Search of crystals of two elements for a set value of minimum direct gap

The aim is to find which of 11 crystals of two elements has a minimum direct gap of 3.58 eV, to within 0.20 eV. The minimum direct gap is calculated with PW91 in GPAW 26.7.0, one candidate at a time. The geometries were taken from an earlier relaxation with PBE. Known values of mean atomic mass for the candidates are as follows.

| candidate | structure | mean atomic mass (u) |
|---|---|---|
| Y2O3 | R-3c | 45.2 |
| SiGe | zinc blende | 50.4 |
| Ga2O3 | C2/m | 37.5 |
| OsSi | P2_13 | 109.2 |
| Si3N4 | P6_3/m | 20.0 |
| SiGe3 | Cm | 61.5 |
| SiSn | C2/c | 73.4 |
| InSe | Pnnm | 96.9 |
| ZnF2 | rutile | 34.5 |
| In2O3 | C2/m | 55.5 |
| ZnTe | wurtzite | 96.5 |

Earlier results for crystals of two elements show that those with a higher mean atomic mass mostly have a smaller minimum direct gap. This trend, which holds for crystals of two elements, guides the choice of candidates.

The first calculation, for ZnTe, yields 1.07 eV. Since the result falls short of the target, SiGe is chosen next for its lower mean atomic mass of 50.4 u. Its value is 1.31 eV. Too low, so the search moves to a lower mean atomic mass. Si3N4, at 20.0 u, yields 4.46 eV. On a straight line through the two latest results, the target corresponds to a mean atomic mass of about 28.5 u. Among the remaining candidates ZnF2 is nearest, with 34.5 u. Its value is 3.48 eV. This is the crystal sought, as its value is close enough to 3.58 eV.